Objective: a mean nearest-neighbour distance of 1.8672 Å ± 0.0100 Å among 8 crystals that contain oxygen. Method: r2SCAN+rVV10 in VASP, one candidate per run. The mean atomic mass is already known for all candidates and is listed as follows.

| candidate | structure | mean atomic mass (u) |
|---|---|---|
| Ba2ZrTiO6 | P4/mmm | 50.97 |
| BiO2 | P4_2/mnm | 80.33 |
| Ge2OF2 | C2/m | 39.85 |
| ScNbPb2O6 | Pmm2 | 64.83 |
| NiO2 | I4_1/amd | 30.23 |
| GeSn3O4 | Cm | 61.59 |
| K4TiO4 | P-1 | 29.81 |
| BaWO3 | cubic perovskite | 73.83 |

Guiding rule, from earlier results for crystals that contain oxygen: the mean atomic mass and the mean nearest-neighbour distance mostly rise together, so a higher mean atomic mass points to a larger mean nearest-neighbour distance.

1. The search begins with GeSn3O4, for which the result is 2.0498 Å.
2. The result is too high. Ge2OF2, with a lower mean atomic mass (39.85 u), follows and gives 1.9120 Å.
3. By a linear estimate the target corresponds to a mean atomic mass of about 32.78 u. The nearest remaining candidate, NiO2 (30.23 u), gives 1.8286 Å.

Result of three runs: the target of 1.8672 Å was not reached. According to the data collected and the rule used to choose candidates, the wanted crystal should have its mean atomic mass between 30.23 u and 39.85 u. No untried candidate lies in that interval. The nearest value was 1.8286 Å, for NiO2.